Runs with PBEsol in VASP search for the biaxial strain in the (001) plane that brings the volume per atom of Zn3CdSeS3 (Pm) to 21.663 Å³, within 0.020 Å³. Runs are possible only at 0, +0.5, +1 and +1.5 %.

Starting at 0 % yields 21.326 Å³. So far the result is too low, and stretching a crystal usually gives it more volume. That points to +0.5 %, which gives 21.441 Å³. From the last two runs, a linear estimate gives roughly +1.47 %. +1.5 % is the nearest setting on offer, and it yields 21.672 Å³. That is within the tolerance of the target, so the search ends.

All runs described above are listed below in the order they were made.

```
strain (%)  volume per atom (Å³)
0                         21.326
0.5                       21.441
1.5                       21.672
```